Which strain along [001] under uniaxial stress brings the mean nearest-neighbour distance of ZnNiCu2 (P4/mmm) to 2.5067 Å, within 0.0030 Å? PBEsol calculations in SIESTA give the answer. Settings are limited to -3, -1.5, 0, +1.5 and +3 %.

At 0 %, the first run gives 2.4991 Å.

This is below the target. With a single run the direction is unclear, so +3 % is tried next: 2.4714 Å.

Drawing a straight line through the last two results puts the target near -0.8 %. The closest available setting is -1.5 %, which gives 2.5139 Å.

No setting meets the target 2.5067 Å. The neighbouring settings -1.5 % and 0 % bracket it without either result falling within tolerance, and -1.5 % comes closest with 2.5139 Å. Linear interpolation between them puts the target near -0.8 %.